Log: formation energy of AlGa5Sb6 (Cm) as a function of share of Sb replaced by P

I want to find the share of Sb replaced by P at which the formation energy of AlGa5Sb6 (Cm) reaches -0.34 eV/atom, within 0.02 eV/atom, using PET-MAD-S 1.6 calculations in UPET 0.3.1. I can only run the calculations at 0, 16.7, 50, 83.3 and 100 %.

At 0 % the result is -0.24 eV/atom. My starting point was already at the end of the range, and the result there was too high. That leaves only one direction to go, so the next run was 16.7 %, which gave -0.25 eV/atom. Still short of the target after a step the right way. I tried 50 %, further on: -0.34 eV/atom. This is within tolerance, so the search ends after three runs.